Search for the biaxial strain in its plane that gives SnSe2 (single layer) a target mean nearest-neighbour distance

The question is at which biaxial strain in its plane the mean nearest-neighbour distance of SnSe2 (single layer) reaches 2.760 Å, within 0.002 Å. Calculations with PBE in VASP answer it. The set of accessible settings is limited to -1.2, 0, +1.2 and +2.4 %.

The search starts at −1.2 %. The result is 2.732 Å.
Status: the value is too low. Known relation: stretching a crystal usually moves its atoms apart. Next setting: +1.2 %. Result: 2.759 Å.
The target of 2.760 Å is met within the tolerance. The search stops here.